Which of 10 crystals that contain phosphorus reaches a density of 4.631 g/cm³ within 0.200 g/cm³? I address this with r2SCAN calculations in the unnamed plane-wave code, one candidate after another.

The following table lists the mean atomic mass of all candidates, which is known beforehand.

```
candidate	structure	mean atomic mass (u)
Zn6As3P	R-3m	64.8
Ti5SnP6	C2/m	45.3
AlIn3Sb3P	R3m	96.0
Mg2AlInP2O10	P2_1	25.8
Ga5InP6	Cm	54.1
ZrPtP2	P4/nmm	87.1
AlGaIn2P4	P3m1	56.3
AlGa3SbAsP2	Cm	61.8
Au2SiP2	Cmcm	96.8
AlGa3Sb3P	Pmm2	79.1
```

Since earlier results for crystals that contain phosphorus mostly pair a higher mean atomic mass with a higher density, I use the mean atomic mass to pick which candidate to try.

Au2SiP2 is calculated first and gives 8.177 g/cm³.

Since the value is too high, the next candidate should have a lower mean atomic mass. I take Ga5InP6 (54.1 u), which yields 4.258 g/cm³.

The last two results, joined by a straight line, place the target at a mean atomic mass of roughly 58.2 u. I take AlGaIn2P4, whose mean atomic mass of 56.3 u is closest, and obtain 4.060 g/cm³.

With AlGaIn2P4, the value moved away from the target. Evidently the mean atomic mass is not the only factor at play. With the result below the target, I move to Zn6As3P, whose mean atomic mass of 64.8 u is higher. The calculation gives 5.507 g/cm³.

A straight line through the last two results puts the target at a mean atomic mass of about 59.7 u. Of the remaining candidates, AlGa3SbAsP2 (61.8 u) comes closest and gives 4.482 g/cm³.

This crystal is the one sought, as its value is close enough to 4.631 g/cm³ to meet the tolerance.